Candidates from a set of 10 films that contain beryllium are calculated in turn, with r2SCAN in GPAW, until one has an electron affinity within 0.040 eV of 3.565 eV.

Earlier calculations provide the following band gap for the candidates.

```
candidate         crystal structure    film  band gap (eV)
BeSiAs2(110)                  I-42d   7.5 Å           0.75
NaBeAs(11-20)              P6_3/mmc   5.7 Å           1.63
Zn2BeSe2S(11-20)               P3m1   9.5 Å           2.81
CaBe2As2(11-20)               P-3m1   7.7 Å           1.71
Zn2BeS3(11-20)                 P3m1   3.7 Å           3.94
MgBeSe2(11-20)                 P3m1   7.8 Å           3.73
Zn2BeSeS2(010)                 Imm2  22.2 Å           3.18
ZnBeCdSe3(11-20)               P3m1   7.9 Å           2.43
BeF2(0001)                   P3_121  12.2 Å           7.95
Zn2BeTeS2(010)                 Imm2   7.8 Å           1.94
```

Among films that contain beryllium, a larger band gap has mostly gone with a smaller electron affinity in earlier results. The choice of candidates follows this.

For the first candidate, Zn2BeS3(11-20), the calculated electron affinity is 2.711 eV. The value lies below the target. Next comes NaBeAs(11-20), which has a smaller band gap, namely 1.63 eV, and gives 3.036 eV. To raise the value, a candidate with a smaller band gap is taken: BeSiAs2(110), at 0.75 eV. The result is 4.729 eV. No crystal was found. The band gap sought lies between 0.75 eV and 1.63 eV, according to the results obtained and the rule that directed the search. There is no untried candidate within these bounds. Of the crystals computed in three runs, NaBeAs(11-20) came closest, with 3.036 eV.